# Selection of crystals of two elements by density

This memo describes a search among 16 crystals of two elements for one with a density of 11.8 g/cm³, within 0.6 g/cm³. Candidates are calculated one by one with PBE in the unnamed plane-wave code. For all candidates, the mean atomic mass is available in advance, as given in the following table.

```
candidate	mean atomic mass (u)
IrBi (wurtzite)	200.60
AlW (R-3m)	105.41
NaH2 (Cmcm)	8.34
SnC4 (P-3m1)	33.35
Zr3F2 (I4/mmm)	62.33
AgCl (I4mm)	71.66
FeGe (P6/mmm)	64.24
BeRe2 (rutile)	127.14
W3Bi (P6_3/mmc)	190.12
SiC4 (P6_3/mmc)	15.23
LiCl (Pm-3n)	21.20
Bi2Te (P4_2/nmc)	181.85
GeN (Imm2)	43.32
AgPd2 (R-3m)	106.90
Ti3Al (Cu3Au type)	42.65
WMo4 (I4/m)	113.53
```

The selection relies on a trend seen in earlier results for crystals of two elements: those with a higher mean atomic mass mostly have a higher density.

1. Starting with BeRe2, the calculation yields a density of 15.8 g/cm³.
2. Since the result exceeds the target, the next candidate should have a lower mean atomic mass. This is AgCl (71.66 u), which gives 5.4 g/cm³.
3. A straight line through the last two results puts the target at a mean atomic mass of about 105.80 u. Of the remaining candidates, AlW comes nearest (105.41 u), and it gives 11.1 g/cm³.
4. The linear estimate based on the last two results corresponds to a mean atomic mass of approximately 109.55 u. The next candidate is therefore AgPd2, with 106.90 u, which gives 11.1 g/cm³.
5. The result lies below the target, so WMo4 is taken next because of its higher mean atomic mass of 113.53 u. It gives 11.9 g/cm³.

This is the crystal in question, and no further candidates are examined.